Screening films with (110) faces that contain nitrogen by density of states near the Fermi level

We look for the crystal among 11 films with (110) faces that contain nitrogen whose density of states near the Fermi level is 0.788 states/eV per atom, within 0.020 states/eV per atom, and calculate the density of states near the Fermi level of one candidate at a time with r2SCAN in VASP 6.6.1. Previous calculations fix the mean nearest-neighbour distance of every candidate. The table below gathers these results.

| candidate | crystal structure | film | mean nearest-neighbour distance (Å) |
|---|---|---|---|
| Nb2Cr2CN(110) | P4mm | 6.4 Å | 2.04 |
| ZrTiNbN3(110) | I4mm | 6.6 Å | 2.11 |
| Nb2VCN2(110) | I4/mmm | 4.3 Å | 2.10 |
| Ga3In2N5(110) | – | 8 Å, In at the surface | 2.08 |
| Ti2VN3(110) | I4/mmm | 8.3 Å | 2.03 |
| MgTaN2(110) | P4/mmm | 6.5 Å | 2.11 |
| TiVCN(110) | P4/mmm | 4.1 Å | 2.00 |
| TiMoN(110) | I4_1md | 7.4 Å | 1.99 |
| ZrTiN2(110) | P4/mmm | 11.0 Å | 2.16 |
| TaNb2CN2(110) | I4mm | 6.6 Å | 2.13 |
| HfTiCN(110) | P4/mmm | 11.0 Å | 2.14 |

The choice follows a trend from earlier results for films with (110) faces that contain nitrogen: those with a larger mean nearest-neighbour distance mostly have a lower density of states near the Fermi level.

1. First in line is Nb2Cr2CN(110), with a calculated density of states near the Fermi level of 0.505 states/eV per atom.
2. The result falls short of the target. We turn to a crystal with a smaller mean nearest-neighbour distance, TiVCN(110) with 2.00 Å, and obtain 0.512 states/eV per atom.
3. That is too low, so the next candidate has a smaller mean nearest-neighbour distance: TiMoN(110), at 1.99 Å. It gives 0.777 states/eV per atom.

This crystal fits the target of 0.788 states/eV per atom, and the search concludes after three runs in total.